# Work function of InAgSn (Amm2) as a function of thickness of a film with (010) faces

The aim is to find the thickness of a film with (010) faces at which the work function of InAgSn (Amm2) reaches 4.14 eV, within 0.01 eV. This is determined by calculations with r2SCAN in the unnamed code. Before these calculations, the structures had been relaxed with PBEsol. No settings other than 3.5, 5.2, 6.9 and 8.7 Å are accessible to calculation.

Starting at 5.2 Å, the calculation gives 4.10 eV. This value is too low, and a single run does not show which way to go. A second run is therefore made at 6.9 Å, giving 4.14 eV. This satisfies the tolerance. In total the search comprised two runs.